At which biaxial strain in the (001) plane does the band gap of GeSnO4 (Cmmm) reach 0.913 eV, within 0.010 eV? Calculations with revPBE in GPAW 26.7.0 answer this. The structures used here had first been relaxed with PBEsol. Calculations are available only at the following settings: -0.75, 0, +0.75 and +1.5 %.

At 0 %, the result is 1.057 eV.

The value is above the target, but the direction is not yet known, so we try +0.75 %. This gives 0.984 eV.

A straight line through the last two runs reaches the target at about +1.48 %. The nearest available setting is +1.5 %, which gives 0.918 eV.

That falls within the tolerance, which ends the search. It took three runs in total.